The question here is at which pressure the minimum direct gap of GaAgTe2 (I-42d) reaches 3.44 eV, within 0.01 eV. Calculations with CAM-B3LYP in VASP are used to answer it. All structures were first relaxed with HSE06 and then used as they were. Calculations are available only at the following settings: 0, 0.5, 1 and 2 GPa.

The first run, at 0.5 GPa, gives 3.49 eV.

Being above the target, this result calls for a second run to find the trend. At 1 GPa we obtain 3.54 eV.

A linear estimate from the last two points puts the target near 0.00 GPa, so we run at 0 GPa, the closest setting, and obtain 3.45 eV.

This is close enough to 3.44 eV to end the search, which took three runs in total.